A substitution energy of 1.0 eV, with a tolerance of 0.1 eV, is to be found among 12 tin-doped crystals. Each candidate is calculated separately with MACE-MPA-0 in MACE.

Earlier calculations provide distance to the site's neighbours for all candidates, as summarised below.

| candidate | crystal structure | defect | mean distance to neighbours (Å) |
|---|---|---|---|
| Al3GaO6 | R3 | Sn-doped, cell of 40 atoms | 2.089 |
| Al6Co | R-3m | Sn-doped, cell of 28 atoms | 2.572 |
| GaInO3 | C2/m | Sn-doped, cell of 30 atoms | 2.002 |
| TiAlGa | I-4m2 | Sn-doped, cell of 24 atoms | 2.849 |
| Al4Ga2Sb3As2P | Pm | Sn-doped, cell of 24 atoms | 2.700 |
| AlGaAg2O4 | P-3m1 | Sn-doped, cell of 32 atoms | 2.077 |
| ScIn3O6 | R3 | Sn-doped, cell of 30 atoms | 2.135 |
| Mg2TaN3 | C2/m | Sn-doped, cell of 36 atoms | 2.202 |
| TiPt3 | Cu3Au type | Sn-doped, cell of 32 atoms | 2.836 |
| GaIn3SbP3 | R3m | Sn-doped, cell of 32 atoms | 2.663 |
| GaAlN2 | R3m | Sn-doped, cell of 28 atoms | 2.080 |
| Ag | P6_3/mmc | Sn-doped, cell of 36 atoms | 2.982 |

For tin-doped crystals, earlier results show that a larger distance to the site's neighbours mostly goes with a lower substitution energy. This was used to guide the choice.

For Sn-doped Mg2TaN3, taken as the first candidate, 4.8 eV is obtained. To bring the result down, Sn-doped TiAlGa was tried, having a larger distance to the site's neighbours of 2.849 Å. It gives 1.0 eV. The result lies within tolerance, so this is the crystal being searched for.